I tried to determine the strain along [010] under uniaxial stress at which ZrTi2N3 (P2/m) reaches a density of 6.134 g/cm³, allowing a deviation of 0.007 g/cm³. All runs were done with PBEsol in VASP 6.6.1. The settings available to me were -2.4, -1.2, 0, +1.2 and +2.4 %, and no others.

I started at 0 % and got 6.201 g/cm³. The value so far was too high. Since stretching a crystal usually lowers its density, I moved to +2.4 %, which gave 6.130 g/cm³. Because this result is within the tolerance of the target, I did not need any further runs. If I interpolate between the runs, exactly 6.134 g/cm³ would be reached at about +2.26 %.